Finding the strain along [010] under uniaxial stress that gives CoNiPdSi6 (Imm2) a chosen transverse strain

At what strain along [010] under uniaxial stress does the transverse strain of CoNiPdSi6 (Imm2) come to 0.37 %, within 0.07 %? I answered this with PBEsol calculations in VASP 6.6.1. Only a fixed set of settings was available for the calculations, namely -1.6, -0.8, +0.8 and +1.6 %, so the answer has to be one of these.

The search began with a run at −1.6 %, giving 0.68 %. It is known that a crystal that is stretched in one direction usually shrinks across it. As the result up to this point was too high, this pointed towards +0.8 %, which gave −0.32 %. A linear estimate based on the last two runs gives about −0.86 %. The nearest available setting is −0.8 %, and there the result is 0.33 %. This lies close enough to the target of 0.37 %, and the search was therefore stopped after three runs.

All the calculations mentioned so far are collected in the table below, in chronological order.

\begin{tabular}{lr}
\hline
strain (\%) & transverse strain (\%) \\
\hline
-1.6 & 0.68 \\
0.8 & -0.32 \\
-0.8 & 0.33 \\
\hline
\end{tabular}